Which of 9 crystals that contain lead has a degree of spin polarisation near the Fermi level of 24.7 %, within 3.0 %? To answer this, the candidates are calculated one at a time with r2SCAN in GPAW 26.7.0.

The following table collects known values. It lists the volume per atom of each candidate, as found in earlier calculations.

\begin{tabular}{lrr}
\hline
candidate & structure & volume per atom (Å³) \\
\hline
TaRuPb2O6 & P4/mmm & 12.91 \\
MnCo2Pb & Heusler & 14.04 \\
CaRu2PbO6 & I-42m & 11.89 \\
CrPbO3 & cubic perovskite & 11.43 \\
ZrRuPb2O6 & P4/mmm & 13.37 \\
Fe2CoPb & F-43m & 14.25 \\
Mn3Pb & Cu3Au type & 18.19 \\
CoCu2PbSe4 & I-42m & 23.40 \\
Sr2RuPbO6 & I4/m & 13.72 \\
\hline
\end{tabular}

The choice is guided by earlier results. For crystals that contain lead, those with a larger volume per atom mostly show a lower degree of spin polarisation near the Fermi level.

The first candidate is CaRu2PbO6. Its degree of spin polarisation near the Fermi level comes out as 80.8 %. This is too high. So the next candidate should have a larger volume per atom. It is Mn3Pb, with a volume per atom of 18.19 Å³. It gives 68.6 %. The value is too high. So the search moves to a larger volume per atom. The next candidate is CoCu2PbSe4 (23.40 Å³), which gives 23.2 %. This crystal fits. Three runs were made in all.